### Biaxial strain in the (110) plane and the minimum direct gap of ZrHf3O8 (P-4m2)

The task is to find the biaxial strain in the (110) plane at which ZrHf3O8 (P-4m2) has a minimum direct gap of 4.234 eV, within 0.010 eV. The runs use PBEsol in VASP. Only the following settings are available: -3, -2, -1 and 0 %.

Start at 0 %. Result: 4.340 eV. The first run used a setting at one end of the range. Its result was too high. Only settings on one side remain. The next run uses −1 % and gives 4.315 eV. The last step went the right way but not far enough. The next run is at −2 %, further on. It gives 4.228 eV. The target was 4.234 eV. This result is within the tolerance, so the search ends.